### Tuning the mean nearest-neighbour distance of Si2GeN4 (Pm) by biaxial strain in the (001) plane

The question here is the biaxial strain in the (001) plane at which the mean nearest-neighbour distance of Si2GeN4 (Pm) comes to 1.7765 Å, within 0.0010 Å. It is answered by calculations with MACE-MPA-0 in MACE. Calculations can be done at -1.5, 0, +1.5 and +3 % and at no other setting.

The first run, at 0 %, gives 1.7610 Å.
It is known that stretching a crystal usually moves its atoms apart. With the current value too low, the search continues at +3 %, which yields 1.7771 Å.
This is within the tolerance, and the search ends.